The question was at which biaxial strain in the (010) plane the mean nearest-neighbour distance of TiTaSiGe (Pmmm) reached 2.5898 Å, within 0.0060 Å. It was answered with MACE-MPA-0 calculations in MACE. Runs were available for -3, -2, -1 and 0 %, and only for these.

A first run was made at 0 %. It gave 2.6048 Å. −1 % was run next and gave 2.5772 Å. It lay on the side indicated by physics, since stretching a crystal usually moves its atoms apart and the value so far had been too high. The search ended without a setting within the tolerance. Settings −1 % and 0 %, which were neighbours, gave results on either side of 2.5898 Å. −1 % came closest with 2.5772 Å. Linear interpolation between them placed the target at about −0.5 %.